## Finding the strain along [100] under uniaxial stress that sets the band gap of GeSnO4 (Cmmm)

The question is at which strain along [100] under uniaxial stress the band gap of GeSnO4 (Cmmm) reaches 2.66 eV, within 0.02 eV. Calculations with HSE06@PBE in GPAW answer it. Before these calculations, all structures had been relaxed with PBEsol. Runs are available only at 0, +1.5, +3 and +4.5 %.

The first run, at 0 %, gives 2.76 eV.

The starting setting was the most extreme one available. Its value exceeded the target. Settings on the far side do not exist, so the search moved the other way. With +3 %, the value is 2.55 eV.

A straight line through the last two results meets the target near +1.4 %. The run at +1.5 % gives 2.65 eV.

This is within the tolerance of the target, so the search stops.

Below is a table of all runs from this description, listed in order of execution.

```
strain (%)  band gap (eV)
0                    2.76
3                    2.55
1.5                  2.65
```